Among 9 crystals that contain sulfur, one with a longitudinal speed of sound of 4.8 km/s within 0.1 km/s is the goal. We compute the longitudinal speed of sound candidate by candidate with PET-MAD-S 1.6 in UPET.

We already know the mean atomic mass of every candidate and list it below.

<table>
<tr><th>candidate</th><th>structure</th><th>mean atomic mass (u)</th></tr>
<tr><td>Zn2Hg2SeS3</td><td>Pmm2</td><td>88.39</td></tr>
<tr><td>CdCu2SnSe2S2</td><td>Amm2</td><td>72.53</td></tr>
<tr><td>CdSnTeS</td><td>P4/mmm</td><td>97.69</td></tr>
<tr><td>Cd2Hg2TeSeS2</td><td>Pm</td><td>112.09</td></tr>
<tr><td>Li2ZnSiS4</td><td>I-4</td><td>29.45</td></tr>
<tr><td>Hg4SeS3</td><td>P-43m</td><td>122.19</td></tr>
<tr><td>InTlAg2S4</td><td>I-4</td><td>82.90</td></tr>
<tr><td>Mg6Se5S</td><td>P3m1</td><td>47.73</td></tr>
<tr><td>CuAgHgGeS4</td><td>I-4</td><td>71.61</td></tr>
</table>

For crystals that contain sulfur, earlier results link a higher mean atomic mass to a lower longitudinal speed of sound in most cases, and the search relies on this link.

1. For the first candidate, Li2ZnSiS4, the calculation gives 5.5 km/s.
2. That is too high, so the next candidate has a higher mean atomic mass: Mg6Se5S, at 47.73 u. It gives 4.8 km/s.

This crystal fits the target of 4.8 km/s, and the search concludes after two runs in total.